To find the biaxial strain in the (0001) plane at which ZnBeTeSe (R3m) has a phonon-limited hole mobility at 300 K normal to the strained plane of 109.55 cm²/(V s) (within 0.90 cm²/(V s)), I ran a series of PBEsol calculations with Quantum ESPRESSO 7.5. The mobility also draws on other calculations: HSE06 bands from VASP, and GGA electron–phonon couplings from Quantum ESPRESSO. Keep in mind that the available settings are limited to -3, -2, -1 and 0 %.

Starting at 0 %, the calculation yields 94.94 cm²/(V s).

The first run used the setting at the very end of the range, and its result was too low, so the search continued with the settings on the only side left, beginning with -1 %. It gave 101.06 cm²/(V s).

Following a linear estimate based on the last two runs, the target lies near -2.4 %. The nearest available choice, -2 %, gives 107.17 cm²/(V s).

Continuing in the same direction to -3 %, since the previous step did not go far enough, gives 111.81 cm²/(V s).

The target of 109.55 cm²/(V s) lies between the results for -3 % and -2 %, which are neighbouring settings, but neither result is within the tolerance. The closest is -3 % at 111.81 cm²/(V s), and a straight line between the two results would reach the target at about -2.5 %.